### Finding a target shear modulus among crystals that contain bromine

Among 11 crystals that contain bromine, which one has a shear modulus of 12 GPa to within 1 GPa? We calculate the shear modulus with PET-MAD-S 1.6 in UPET, taking one candidate at a time. Earlier calculations provide the mean nearest-neighbour distance of every candidate. These values are collected in the following table.

| candidate | mean nearest-neighbour distance (Å) |
|---|---|
| Mg2PBr (P3m1) | 2.567 |
| Ge4Sb2IBr (Cm) | 2.838 |
| GaCuAsBr (I2_12_12_1) | 2.410 |
| La2BrNF2 (P-6m2) | 2.539 |
| Na5LiBr2Cl4 (C2) | 2.736 |
| Cs2CuBiBr6 (P4/mmm) | 2.927 |
| CsSnBrCl2 (P4/mmm) | 3.039 |
| KAgBr2 (P-3m1) | 3.013 |
| CaPdBr6 (R-3) | 2.549 |
| Zn3Br4F2 (I4/mmm) | 2.233 |
| Sc2Br3Cl3 (Pm) | 2.581 |

For crystals that contain bromine, earlier results indicate that the shear modulus is mostly lower where the mean nearest-neighbour distance is larger. The choice of candidates follows this trend.

The first candidate is Ge4Sb2IBr. Its shear modulus is 17 GPa.

This is too high, so the next candidate should have a larger mean nearest-neighbour distance. We take CsSnBrCl2, with a mean nearest-neighbour distance of 3.039 Å, and obtain 10 GPa.

A linear estimate based on the last two points places the target at a mean nearest-neighbour distance of roughly 2.982 Å. We therefore calculate KAgBr2, whose mean nearest-neighbour distance of 3.013 Å is closest, and obtain 9 GPa.

Contrary to the rule of thumb, KAgBr2 takes us further from the target. The mean nearest-neighbour distance evidently does not decide the matter alone, and we continue. We are below the target, so a crystal with a smaller mean nearest-neighbour distance comes next. For Cs2CuBiBr6, with 2.927 Å, the value is 11 GPa.

The value for Cs2CuBiBr6, 11 GPa, meets the target of 12 GPa. In total, four runs were needed.